Thickness of a film with (110) faces as a route to a target band gap in CdS (zinc blende)

To find the thickness of a film with (110) faces that brings the band gap of CdS (zinc blende) to 1.503 eV within 0.040 eV, runs with PBE in VASP 6.6.1 are made at several settings. Runs could be performed at 4.1, 8.3, 12.4 and 16.5 Å and at no other settings.

At 16.5 Å, the first run yields 1.372 eV.

With the first run placed at the extreme end of the range and its result too low, the search could only move in one direction. 12.4 Å was therefore tried next, giving 1.483 eV.

That result is within the tolerance, and no further runs were needed.